Screening crystals of space group Pmmm that contain silicon by density of states near the Fermi level

Among 10 crystals of space group Pmmm that contain silicon I want to find one with a density of states near the Fermi level of 0.52 states/eV per atom, within 0.01 states/eV per atom. The density of states near the Fermi level is computed with r2SCAN in VASP 6.6.1 for one candidate after another.

Earlier calculations give me the volume per atom for each candidate, as follows.

\begin{tabular}{lr}
\hline
candidate & volume per atom (Å³) \\
\hline
HfTi2V2Si3 & 14.770 \\
Hf2TaVSi4 & 15.745 \\
HfTi2MoSi4 & 15.149 \\
Ti2NbVSi4 & 14.362 \\
Ta3NbSi4 & 15.733 \\
ZrTaSiGe & 17.386 \\
Zr3NbSi4 & 17.899 \\
Ti3MoSi4 & 14.402 \\
Cu2SiP2 & 15.146 \\
Ta3Si5 & 15.240 \\
\hline
\end{tabular}

Earlier results for crystals of space group Pmmm that contain silicon show that those with a larger volume per atom mostly have a lower density of states near the Fermi level. I use this to guide my choice.

My first choice is Zr3NbSi4, with a result of 0.41 states/eV per atom.

That is too low, so I turn to a crystal with a smaller volume per atom: ZrTaSiGe, at 17.386 Å³. It gives 0.47 states/eV per atom.

The value falls short, so I look for a smaller volume per atom and pick Ta3NbSi4, at 15.733 Å³. Its result is 0.36 states/eV per atom.

The rule of thumb does not hold for Ta3NbSi4, whose result moved away from the target. Evidently the volume per atom is not everything. The search goes on. Since the value lies below the target, I choose a crystal with a smaller volume per atom. This is Ti2NbVSi4 (14.362 Å³), which gives 0.52 states/eV per atom.

That is within the tolerance, so this is the crystal I was looking for.